Calculations with PBEsol, run in VASP, were set up to find the biaxial strain in the (10-10) plane at which the mean nearest-neighbour distance of CdAuSn2 (P-3m1) reached 2.836 Å, give or take 0.002 Å. Only a fixed set of settings was available for the simulations: -3, -1.5, 0, +1.5 and +3 %.

The search began at 0 %, which gave 2.821 Å. The value so far was too low. Since stretching a crystal usually moves its atoms apart, the next run used +3 %, which gave 2.837 Å. This matched 2.836 Å closely enough, and the search was complete.